The aim is to determine at which biaxial strain in the (0001) plane the volume per atom of GaInAs2 (P3m1) reaches 25.75 Å³, within 0.06 Å³. This is addressed with calculations at the GFN1-xTB level in tblite. Calculations are available only at -1.6, -0.8, 0, +0.8 and +1.6 %.

A first calculation at 0 % yields 25.22 Å³. The value obtained so far is too low. Since stretching a crystal usually gives it more volume, the next setting is +1.6 %, which gives 25.78 Å³. With this result inside the tolerance, the search is complete after two runs. By interpolation between the runs, the exact target of 25.75 Å³ would correspond to about +1.514 %.